Which of 14 crystals that contain cadmium has a minimum direct gap of 1.387 eV, within 0.040 eV? The minimum direct gap is calculated with PBE in Quantum ESPRESSO, one candidate at a time. The calculations start from structures that had been relaxed beforehand with PBEsol.

The candidates are listed below together with their known mean atomic masses.

```
candidate	structure	mean atomic mass (u)
Cd3Pb5O8	Imm2	93.83
ZnCdSeS	P3m1	72.21
CdZnS2	Pm	60.48
CdS	P6_3mc	72.23
Mg4ZnCdO6	P-3m1	30.92
Mg3Zn2CdO6	P3m1	34.34
CdPb3Se4	R-3m	131.24
Zn3CdTe4	Pm	102.37
Cd2SeS	P3m1	83.96
CdO2	Pa-3	48.14
CdS	zinc blende	72.23
Cd7Se2S5	R3m	78.94
Cd3SeS2	P3m1	80.05
Cd2AgBiO4	Pmc2_1	75.71
```

Since earlier results for crystals that contain cadmium show that those with a higher mean atomic mass mostly have a smaller minimum direct gap, the mean atomic mass of each candidate offered a guide to where its minimum direct gap would lie.

For the first candidate, CdPb3Se4, the calculated minimum direct gap is 0.417 eV. The result lies below the target. The next candidate therefore has a lower mean atomic mass: Cd7Se2S5, at 78.94 u, which gives 0.642 eV. With the value too low, a candidate with a lower mean atomic mass follows. Mg3Zn2CdO6, whose mean atomic mass is 34.34 u, gives 1.676 eV. The last two results, joined by a straight line, point to a mean atomic mass of about 46.81 u. Running CdO2 (48.14 u), the nearest remaining, gives 1.417 eV. With this, the search has found the crystal it was looking for after four runs.